The target is a volume per atom of 15.464 Å³ for PdPtSi2 (Pmn2_1), with a tolerance of 0.020 Å³. The setting varied is the biaxial strain in the (001) plane. Each run uses PET-OMat-S in UPET. The set of possible settings was limited to -1.6, -0.8, 0, +0.8 and +1.6 %.

A first calculation at 0 % returns 15.214 Å³.

The result so far is too low. It is known that stretching a crystal usually gives it more volume. The next run therefore uses +1.6 %. It gives 15.463 Å³.

The tolerance is met, and the search stops after two runs.